The aim is the pressure at which Mg2NbN3 (C2/c) has a density of 4.27 g/cm³, within 0.01 g/cm³. Runs with PBEsol in the unnamed plane-wave code are used to find it. Runs are available only at -2, -1, 0, 0.3, 0.7, 1.5, 3, 5, 7.5 and 10 GPa.

The first run, at 1.5 GPa, gives 4.21 g/cm³. So far the value was too low. The next setting, 5 GPa, lies on the side indicated by the fact that pressure raises the density. Its result was 4.30 g/cm³.

A linear estimate from the last two results puts the target near 3.83 GPa. The closest setting is 3 GPa, which gives 4.25 g/cm³. The target of 4.27 g/cm³ falls between the results of the neighbouring settings 3 GPa and 5 GPa. No setting lies between them, and neither result is within the tolerance. 3 GPa gives the closest value, 4.25 g/cm³. Linear interpolation estimates the crossing at about 3.80 GPa.